**Finding the strain along [001] under uniaxial stress that gives HfTiO4 (I4_1md) a chosen volume per atom**

Using PET-OMat-S+D3(BJ) in UPET, we will search for the strain along [001] under uniaxial stress at which the volume per atom of HfTiO4 (I4_1md) comes to 11.51 Å³, allowing a deviation of 0.01 Å³. Keep in mind that runs can only be done at the following settings: 0, +1.2, +2.4 and +3.6 %.

At +3.6 %, the first run comes out at 11.66 Å³. So far the value is too high. Since stretching a crystal usually gives it more volume, the next setting should lie on the side this points to, so we try +2.4 %. It gives 11.62 Å³. Using a straight line through the two latest results, the estimate is about -0.9 %. The closest setting we can use is 0 %, and it yields 11.52 Å³. We are now within the tolerance, which ends the search after three runs.